# Screening crystals of space group Cm that contain phosphorus for a given formation energy

The task is to find, among 11 crystals of space group Cm that contain phosphorus, one whose formation energy is -0.2651 eV/atom to within 0.0200 eV/atom. Each candidate is calculated in turn with PBE in the unnamed plane-wave code.

The following table gives the volume per atom for each candidate, as obtained in earlier calculations.

\begin{tabular}{lr}
\hline
candidate & volume per atom (Å³) \\
\hline
Mn2PI & 21.476 \\
Al3Ga2InP6 & 21.700 \\
Y2TaPO8 & 11.842 \\
GaIn3AsP3 & 25.693 \\
In4BiSbP2 & 32.085 \\
Al6AsP5 & 21.949 \\
In6AsP5 & 27.253 \\
Ga6AsP5 & 21.511 \\
Al3InSb2P2 & 26.537 \\
GaAlP2 & 20.885 \\
Cd2Sn2AsP3 & 27.106 \\
\hline
\end{tabular}

Earlier results for crystals of space group Cm that contain phosphorus show that those with a larger volume per atom mostly have a higher formation energy. We use this to guide the choice. For In4BiSbP2, our first candidate, the calculation gives -0.0737 eV/atom. Too high. We therefore choose Cd2Sn2AsP3, with a smaller volume per atom of 27.106 Å³, and obtain -0.0978 eV/atom. Since we are above the target, we move to a smaller volume per atom. The candidate is GaIn3AsP3 (25.693 Å³), and it gives -0.2582 eV/atom. This crystal meets the target of -0.2651 eV/atom within the tolerance, so it is the one we were looking for. The search took three runs.